Which biaxial strain in the (001) plane gives MgAl3B8 (Pmmm) a volume per atom of 9.17 Å³, within 0.04 Å³? Runs with PBE in VASP are carried out until this is settled. Runs are available at 0, +1.2, +2.4 and +3.6 % and at no other settings.

A first calculation is made at 0 %. The result is 8.71 Å³. Because the current value is too low and stretching a crystal usually gives it more volume, the setting is moved accordingly. The run at +1.2 % gives 8.91 Å³. A linear estimate from the last two runs places the target near +2.8 %. We therefore run at +2.4 %, the closest setting available, and obtain 9.10 Å³. The result approached the target but did not reach it. The next run, at +3.6 %, gives 9.30 Å³. The settings +2.4 % and +3.6 % are neighbours, and the target of 9.17 Å³ lies between their results, but neither result is within the tolerance. The closer of the two is +2.4 %, with 9.10 Å³. A straight line between the two results reaches the target at about +2.8 %.